## Selecting from crystals with the wurtzite structure by band gap

The task was to identify, among 13 crystals with the wurtzite structure, a crystal with a band gap of 1.255 eV ± 0.200 eV. I calculated candidates one by one using LDA (VWN) in FLEUR. Structural relaxation was done separately, with PBEsol, before these runs. The table below lists the mean atomic mass of each candidate, which was already known.

```
candidate	mean atomic mass (u)
GaP	50.35
GeC	42.32
ZnO	40.69
NbN	53.46
InAs	94.87
GaSb	95.74
GaN	41.87
MgO	20.15
BN	12.41
AlN	20.49
InN	64.41
ZnS	48.72
SiC	20.05
```

Earlier results for crystals with the wurtzite structure show that those with a higher mean atomic mass mostly have a smaller band gap. I use this to guide the choice.

I started with NbN and obtained 0.000 eV. The result is below the target. Next came GaN, with a lower mean atomic mass of 41.87 u, which gave 1.945 eV. From a straight line through the last two results, the target lies at a mean atomic mass of about 45.98 u. The run for ZnS, the nearest remaining candidate at 48.72 u, gave 2.057 eV. The result for ZnS moved away from the target, against the rule of thumb, so mean atomic mass alone does not settle the matter. I continued the search. Since the value exceeds the target, I took GaP, whose mean atomic mass is higher at 50.35 u. The result was 1.215 eV. This crystal is the one I was looking for.